Tuning the volume per atom of PbSe (rock salt) by biaxial strain in the (110) plane

We want to find the biaxial strain in the (110) plane at which PbSe (rock salt) has a volume per atom of 26.23 Å³, to within 0.08 Å³. The calculations are done with LDA in CP2K 2026.2. No settings other than -2.4, -1.2, 0, +1.2 and +2.4 % can be used for a run.

Run 1 is made at 0 %. Result: 27.04 Å³. Known from physics: stretching a crystal usually gives it more volume. With the current value too high, the search moves to −1.2 % and obtains 26.62 Å³. The last two runs, joined by a straight line, point to roughly −2.3 %. At −2.4 %, the nearest setting available, the result is 26.21 Å³. That is close enough to the target, and no further run is needed.